This example searches among 9 crystals of space group P3m1 that contain selenium. The goal is a band gap of 1.14 eV, within 0.03 eV. Each run calculates one candidate with LDA in GPAW 26.7.0. All structures were first relaxed. This was done with PBEsol.

For every candidate we already know the mean atomic mass. The table gives it.

| candidate | mean atomic mass (u) |
|---|---|
| Cd3Hg3Te4Se2 | 134 |
| Cd6SeS5 | 76 |
| Zn2TeSe | 84 |
| Hg2SeS | 128 |
| MnHgSeS | 92 |
| ZnPb3Se2S2 | 114 |
| CdHgTeSe | 130 |
| Hg3Pb3Te4Se2 | 158 |
| MgCdSe2 | 74 |

What do earlier results tell us? For crystals of space group P3m1 that contain selenium, the band gap is mostly smaller when the mean atomic mass is higher. We pick candidates with this in mind.

The first candidate is ZnPb3Se2S2. Its band gap comes out as 0.73 eV. The result lies below the target. So we turn to Zn2TeSe, which has a lower mean atomic mass of 84 u. Its value is 0.40 eV. For Zn2TeSe the value moved the wrong way. The rule of thumb fails here. The mean atomic mass alone does not decide the result. We continue. We are too low. A crystal with a lower mean atomic mass should help. MgCdSe2 has 74 u and gives 1.16 eV. This is the crystal sought. We found it after three runs.